The aim is to find the biaxial strain in the (001) plane that gives GaBP2 (P-4m2) a density of 3.767 g/cm³, to within 0.004 g/cm³. We run calculations with rSCAN in GPAW 26.7.0 to find it. Only the following settings are possible for the runs: -1.5, -1, -0.5 and 0 %.

We begin with a run at -1 %. It gives 3.792 g/cm³.

The value so far is too high. We know that stretching a crystal usually lowers its density. So the next run used 0 %. It gave 3.739 g/cm³.

We draw a straight line through the last two results. It meets the target at about -0.53 %. So we run at -0.5 %, the closest available setting, and get 3.766 g/cm³.

This is within the tolerance, and the search is finished.